For PtSb (NiAs type), we search for the biaxial strain in the (0001) plane that gives an in-plane stress of -2.95 GPa within 0.30 GPa, calculating each setting with PBE in SIESTA 5.4.2. Keep in mind that calculations are available only at -2, -1, +1 and +2 %, so the answer has to be one of these settings.

Starting at +2 %, we find 3.52 GPa. So far the result is too high. Recall that more stretching needs more tensile stress. Following that, we try +1 % next and obtain 1.74 GPa. Drawing a straight line through the last two results, we expect the target at about -1.6 %. The nearest setting we can use is -2 %, and it gives -2.89 GPa. This is within the tolerance, so the search stops here.

Below, the runs described above are listed in the order in which they were carried out.

| strain (%) | in-plane stress (GPa) |
|---|---|
| 2 | 3.52 |
| 1 | 1.74 |
| -2 | -2.89 |